Here is how I looked for the strain along [0001] under uniaxial stress that brings the volume per atom of Li (hcp) to 21.70 Å³, within 0.04 Å³. All runs used MEAM in LAMMPS. Keep in mind that the calculations can only be done at -3, -1.5, 0, +1.5 and +3 %.

First I tried -3 % and got 20.88 Å³. With the current value too low, and given that stretching a crystal usually gives it more volume, the sensible next step was 0 %. It produced 21.26 Å³. Going by a straight line through the last two points, about +3.5 % should hit the target. The nearest setting, +3 %, gave 21.68 Å³. This lands close enough to the target of 21.70 Å³, and the search ended after three runs.